Calculations with rSCAN in GPAW 26.7.0 are used to determine the strain along [010] under uniaxial stress at which the volume per atom of TaGa (Cmmm) equals 16.477 Å³, within 0.020 Å³. Runs can be performed at -3, -1.5, 0, +1.5 and +3 %, and at no other setting.

A first calculation at 0 % gives 16.396 Å³. It is known that stretching a crystal usually gives it more volume. As the value was too low, the search moved to +1.5 %, and the result was 16.486 Å³. The deviation from the target is within the tolerance. The search therefore ends.